# The strain along [010] under uniaxial stress that gives NbW (Cmmm) a chosen minimum optical phonon frequency

For NbW (Cmmm), the minimum optical phonon frequency depends on strain along [010] under uniaxial stress. The aim is a value of 163 cm⁻¹, within 1 cm⁻¹. The calculations are done with PBEsol in VASP. The settings at which a calculation may be performed are restricted to -1.5, -0.75, 0, +0.75 and +1.5 %.

Start at 0 %. The result is 169 cm⁻¹.
Too high so far. One point cannot show the trend. The next run is at -0.75 %, and it gives 166 cm⁻¹.
A linear estimate from the last two runs points to about -1.50 %. The run at -1.5 % is the nearest possible. Its value is 163 cm⁻¹.
The target is 163 cm⁻¹, and this is within the tolerance. We stop here.